## Biaxial strain in the (001) plane required for a given density of Ge2Sb2Te3Se2 (Cm)

The aim is to find the biaxial strain in the (001) plane at which the density of Ge2Sb2Te3Se2 (Cm) reaches 5.12 g/cm³, within 0.02 g/cm³. This is determined by calculations with PBE in VASP. Calculations are available only at 0, +1.5, +3 and +4.5 %.

At +3 %, the first calculation yielded 5.27 g/cm³. Because stretching a crystal usually lowers its density, a result that is too high indicates on which side the next setting lies. +4.5 % was therefore run, giving 5.12 g/cm³. This is within the tolerance of the target, and the search was ended after two runs.